The target is a minimum direct gap of 3.0 eV, within 0.1 eV, among 12 crystals of three elements. Each candidate is calculated in turn with SCAN, using VASP. Relaxed structures served as input, obtained beforehand with r2SCAN. Below, the candidates appear with their mean atomic mass, which is known in advance.

```
candidate  structure  mean atomic mass (u)
Rb2PdBr6       Fm-3m                 84.09
Ba2BrN          R-3m                 92.14
SiGeO4            C2                 27.45
K2SnCl6       P4/mnc                 45.51
NaReO4        I4_1/a                 45.53
ZrHf2O6         Immm                 60.47
Rb2PtCl6       Fm-3m                 64.30
GeSnO4        P2_1/c                 42.56
TaNO          P2_1/c                 70.32
ZnPbO2        P2_1/m                 76.14
Cs2PdF6        Fm-3m                 54.03
GaAlN2          P3m1                 31.18
```

In earlier results for crystals of three elements, crystals whose mean atomic mass is higher mostly had a smaller minimum direct gap. The search follows this rule within the family.

Starting with K2SnCl6 gives 3.2 eV.

Since the result exceeds the target, NaReO4 follows, its mean atomic mass being higher at 45.53 u. The result is 3.8 eV.

The rule of thumb fails for NaReO4, whose result moved away from the target. The search continues with this in mind, as mean atomic mass is not all that matters. With the result too high, Cs2PdF6 is chosen for its higher mean atomic mass of 54.03 u. It returns 3.0 eV.

This is the crystal the search was looking for, found after three runs.